Using MACE and MACE-MPA-0, we sought the strain along [100] under uniaxial stress at which the density of CdZnS2 (P-4m2) comes to 4.45 g/cm³, with a tolerance of 0.01 g/cm³. The calculations are limited to -4.5, -3, -1.5 and 0 %.

First result: 4.36 g/cm³, at 0 %. With the value too low and given that stretching a crystal usually lowers its density, the search continues at -3 %: 4.41 g/cm³. From a straight line through the last two runs, the estimate is -5.4 %. The run at -4.5 %, nearest to it, gives 4.44 g/cm³. The target, 4.45 g/cm³, is met within tolerance, and the search ends.